At which biaxial strain in the (0001) plane does the volume per atom of Al2Ga3N5 (R3m) reach 11.138 Å³, within 0.020 Å³? PBEsol calculations in VASP answer this. Calculations are available only at the following settings: -0.75, 0, +0.75 and +1.5 %.

The search begins at 0 %, with a result of 11.011 Å³. The result is too low, and because stretching a crystal usually gives it more volume, the next setting is +0.75 %. It yields 11.144 Å³. The value falls inside the tolerance around the target, 11.138 Å³, and the search ends. An interpolation between the runs gives about +0.716 % for exactly 11.138 Å³.